For Na3LiNb4O12 (C2), the biaxial strain in the (001) plane is varied until the volume per atom comes to 13.16 Å³, within 0.03 Å³. The calculations use r2SCAN in the unnamed code. The choice of setting is restricted to -1.5, -0.75, 0, +0.75 and +1.5 %.

A first calculation at 0 % yields 13.48 Å³. Because stretching a crystal usually gives it more volume, a value that is too high calls for a move toward −0.75 %. That run gives 13.32 Å³. The last two results, joined by a straight line, reach the target at about −1.50 %. At −1.5 %, the nearest available setting, the result is 13.15 Å³. This is within the tolerance, and the search ends after three runs.